Calculations with r2SCAN in VASP 6.6.1 serve to find the biaxial strain in the (001) plane that brings the density of TaRuSi (Ima2) to 11.904 g/cm³, to within 0.020 g/cm³. Calculations are available only at -1, 0, +1 and +2 %, so the answer must be chosen from these settings.

At 0 %, the starting point, the result is 11.793 g/cm³. The value so far is too low. Since stretching a crystal usually lowers its density, the next run uses -1 %, which gives 11.918 g/cm³. This meets the target of 11.904 g/cm³ within the tolerance, and no further runs are needed.